We search 10 crystals that contain iron for a formation energy of -0.3013 eV/atom, within 0.0300 eV/atom. Candidates are calculated one by one with PBEsol in ABINIT. The candidates and their known mean atomic mass are as follows.

| candidate | structure | mean atomic mass (u) |
|---|---|---|
| Fe4Si3Pb | R3 | 64.4 |
| FeSi | P6_3/mmc | 42.0 |
| GaFe3 | Fm-3m | 59.3 |
| FeNi | P4/mmm | 57.3 |
| Fe4Si3Ge | R3 | 47.5 |
| FeSi | P2_13 | 42.0 |
| VBeFe2 | Heusler | 42.9 |
| Fe2Ni | antifluorite | 56.8 |
| NaLiFe2F6 | Amm2 | 25.6 |
| Fe4Si3Sn | R3 | 53.3 |

Among crystals that contain iron, those with a higher mean atomic mass mostly have a higher formation energy, according to earlier results. The search follows this.

Starting with GaFe3, we obtain -0.1166 eV/atom. This lies above the target. We move to a lower mean atomic mass and pick FeNi (57.3 u). It gives -0.0668 eV/atom. The result for FeNi moved away from the target, against the rule of thumb. So mean atomic mass is not all that counts. The search goes on. We need to come down, so we choose Fe4Si3Sn, whose mean atomic mass is lower, at 53.3 u. This gives -0.3199 eV/atom. This is the crystal we looked for.